Data for SrHfTiPbO6 (Pmm2): band gap against strain along [100] under uniaxial stress

The strain along [100] under uniaxial stress at which the band gap of SrHfTiPbO6 (Pmm2) comes to 2.361 eV, within 0.003 eV, is sought. Calculations were performed with PBEsol in GPAW. No settings other than -3.6, -2.4, -1.2 and 0 % were considered in the calculations.

The first run, at 0 %, gives 2.366 eV. The extreme setting used first gave too high a value. Consequently, only the settings on one side were left to be tried, and the run with -2.4 % followed, yielding 2.295 eV. With the target between the values at -2.4 % and 0 %, -1.2 % is chosen next, giving 2.352 eV. No setting met the tolerance. The target 2.361 eV lies between the results for the neighbouring settings -1.2 % and 0 %, but neither result falls within the tolerance. The closest result, 2.366 eV, was obtained with 0 %. A linear interpolation between the two results reaches the target at about -0.4 %.